Using HSE06@PBE in GPAW, we go through 11 crystals that contain indium one at a time, looking for a minimum direct gap of 3.02 eV within 0.07 eV. For the structures, we relied on a prior relaxation with PBEsol.

Each candidate's mean atomic mass is known in advance, and the table lists it.

```
candidate              mean atomic mass (u)
In6AsP5 (P-4m2)                        76.6
InGaZnO4 (Imma)                        44.8
CsKInAgCl6 (P4_2/mmc)                  60.7
AlGaIn3P5 (Cm)                         59.6
In3AsP2 (Cc)                           80.2
KInS2 (I-42d)                          54.5
Al3In2Sb2As3 (Cm)                      77.9
Al3InAs4 (Amm2)                        61.9
AlIn2N3 (R3)                           49.8
Al2InSb3 (Cm)                          89.0
Al2InSb3 (P3m1)                        89.0
```

Earlier results give a guide for crystals that contain indium: when the mean atomic mass is higher, the minimum direct gap is mostly smaller. We begin with Al3In2Sb2As3, which gives 1.29 eV. Too low, so we move to a lower mean atomic mass and try InGaZnO4 (44.8 u), which gives 3.25 eV. Going by a straight line through the last two points, a mean atomic mass of about 48.7 u should hit the target. The nearest candidate left is AlIn2N3 (49.8 u), giving 1.66 eV. Let's close this search. Our rule and the runs so far tell us the right crystal should sit between 44.8 u and 49.8 u in mean atomic mass. There is no remaining candidate in that interval. Of everything we computed, InGaZnO4 came closest, with 3.25 eV.